### Tuning the mean nearest-neighbour distance of Si3N4 (P6_3/m) by pressure

The question was at which pressure the mean nearest-neighbour distance of Si3N4 (P6_3/m) reaches 1.728 Å, within 0.002 Å. We answered it with PBEsol calculations in VASP 6.6.1. The possible settings were 0, 4, 8 and 16 GPa, and runs were restricted to these.

The first run, at 0 GPa, gave 1.737 Å. Because pressure usually brings the atoms closer together and the last result was too high, the next setting followed directly: 4 GPa. Its run gave 1.728 Å. This was within the tolerance, so the search ended after two runs.